The question is which pressure brings the density of Bi5Sb3 (R3m) to 9.011 g/cm³, within 0.050 g/cm³. Calculations with PBE+rVV10L in VASP 6.6.1 answer it. The available settings are limited to 0, 1.5, 3 and 4.5 GPa.

The search begins at 0 GPa, with a result of 8.581 g/cm³.

Pressure raises the density. With the value too low, the next run uses 1.5 GPa and gives 8.903 g/cm³.

Not far enough yet. Continuing in the same direction to 4.5 GPa: 9.429 g/cm³.

The target lies between the results at 1.5 GPa and 4.5 GPa. Next run at 3 GPa, between the two: 9.175 g/cm³.

Settings 1.5 GPa and 3 GPa are neighbours, and the target 9.011 g/cm³ falls between their results. Both lie outside the tolerance, so no setting is accepted. 1.5 GPa comes closest, with 8.903 g/cm³. By linear interpolation the target corresponds to roughly 2.1 GPa.